This entry seeks, among 15 antimony-doped crystals, one with a substitution energy of 2.7 eV, within 0.2 eV. The substitution energy is calculated for one candidate at a time with PET-OMat-S in UPET. The table lists the change in volume per atom for each candidate, known from earlier calculations.

```
candidate  crystal structure                                                              defect  change in volume (%)
Nb3Ge                  Pm-3n                                          Sb-doped, cell of 32 atoms                  1.16
MoSiC2                P6_3mc                                          Sb-doped, cell of 32 atoms                  2.97
SiGeSnN4                Imma                                          Sb-doped, cell of 28 atoms                  2.46
NbN                  WC type                                          Sb-doped, cell of 36 atoms                  1.53
AlAgSeS                  R3m  Sb-doped, +3% biaxial strain in the (0001) plane, cell of 28 atoms                  1.18
Ge3N4                  I-43d                                          Sb-doped, cell of 28 atoms                  2.68
Pt2SiGe               Pmc2_1                                          Sb-doped, cell of 32 atoms                  1.81
Ta2NbN3                P-62c                                          Sb-doped, cell of 36 atoms                  2.15
Si2Ge5Sn                P3m1                                          Sb-doped, cell of 32 atoms                  0.27
Rh2As           antifluorite                                          Sb-doped, cell of 24 atoms                  2.05
CdGeAs2                I-42d                                          Sb-doped, cell of 40 atoms                  1.56
Cu2AgPS4              Pmn2_1                                          Sb-doped, cell of 32 atoms                  2.59
Ca3GeO                  Imma                                          Sb-doped, cell of 30 atoms                  1.03
LaRhSi3                 I4mm                                          Sb-doped, cell of 25 atoms                  2.70
VWN2                    Pmm2                                          Sb-doped, cell of 32 atoms                  2.53
```

For antimony-doped crystals, earlier results show that the substitution energy is mostly higher where the change in volume per atom is larger. This rule guides which candidate comes next.

1. For Sb-doped Rh2As, the first candidate, the calculation gives 0.6 eV.
2. Since the result falls short of the target, Sb-doped MoSiC2 follows, its change in volume per atom being larger at 2.97 %. The result is 2.9 eV.

The search ends here, since this crystal meets the target of 2.7 eV.